Out of 10 crystals that contain indium, one is sought whose minimum direct gap equals 1.406 eV within 0.050 eV. The minimum direct gap is computed candidate by candidate with WC in SIESTA.

For each candidate, earlier calculations provide the volume per atom. They are summarised below.

<table>
<tr><th>candidate</th><th>structure</th><th>volume per atom (Å³)</th></tr>
<tr><td>LiInO2</td><td>I4_1/amd</td><td>11.1</td></tr>
<tr><td>GaInCu2O4</td><td>P-3m1</td><td>12.5</td></tr>
<tr><td>InAgO2</td><td>P6_3/mmc</td><td>14.9</td></tr>
<tr><td>AlInS3</td><td>R-3</td><td>19.8</td></tr>
<tr><td>InHO2</td><td>Pmn2_1</td><td>10.0</td></tr>
<tr><td>InAlN2</td><td>R-3m</td><td>10.7</td></tr>
<tr><td>InS</td><td>Pnnm</td><td>23.0</td></tr>
<tr><td>InAlSb2</td><td>P-4m2</td><td>32.2</td></tr>
<tr><td>YIn2N3</td><td>P-3m1</td><td>13.3</td></tr>
<tr><td>ScInN2</td><td>R3m</td><td>15.0</td></tr>
</table>

Among crystals that contain indium, a larger volume per atom mostly goes with a smaller value of the minimum direct gap, according to earlier results. The search uses this relation.

For the first candidate, InAlN2, the minimum direct gap is 2.116 eV.

Too high a value calls for a larger volume per atom. The candidate AlInS3, with 19.8 Å³, is calculated next and gives 1.502 eV.

Fitting a straight line through the last two results points to a volume per atom of about 21.2 Å³. InS is the closest candidate left, at 23.0 Å³, and gives 1.389 eV.

With this result the sought crystal is found. The search is complete.